The search ran over 14 crystals that contain indium, looking for a bulk modulus of 209.56 GPa within 7.00 GPa. Candidates were calculated one after another with PBEsol in VASP 6.6.1.

From earlier calculations we already had the volume per atom of each candidate, listed below.

| candidate | structure | volume per atom (Å³) |
|---|---|---|
| Sc2GaInN4 | P4/mmm | 11.257 |
| Rb2InAgBr6 | Fm-3m | 32.013 |
| InBP2 | R3m | 17.864 |
| Al2InSb2As | Cm | 28.622 |
| Sr2InSbO6 | P4/mmm | 13.712 |
| NaInCd2Se4 | I-42m | 29.243 |
| LiIn3P2Te2 | P-4m2 | 28.503 |
| Y2Sc4InN7 | I4mm | 12.371 |
| Sc2AlInN4 | R-3m | 10.835 |
| AlInB2N4 | R3m | 9.238 |
| AlGaIn2As4 | P-42m | 25.365 |
| K2NaInF6 | Fm-3m | 15.784 |
| In2Cu | CdI2 type | 20.063 |
| GaIn3H12 | R-3m | 15.546 |

For crystals that contain indium, earlier results suggested that when the volume per atom was larger, the bulk modulus was mostly lower. That steered the choice.

1. The first candidate was Sr2InSbO6, and its bulk modulus came out as 142.83 GPa.
2. It was too low, so we went for a crystal with a smaller volume per atom. That was AlInB2N4, at 9.238 Å³, and it came out at 217.28 GPa.
3. A straight line through the last two results put the target at a volume per atom of about 9.702 Å³. Of the crystals left, Sc2AlInN4 came nearest, with 10.835 Å³, and it gave 213.08 GPa.

This was the crystal we wanted, so we stopped there.